At what pressure does the birefringence of HfTiPb2O6 (I4mm) come to -0.041, within 0.001? Calculations with r2SCAN in the unnamed code answer this. Values exist only at 0, 2.5, 5 and 7.5 GPa, with no intermediate settings.

A first calculation at 0 GPa yields -0.051. A value below the target at the outermost setting leaves settings on one side only. The next, 5 GPa, yields -0.041. This is within the tolerance of the target, and the search ends.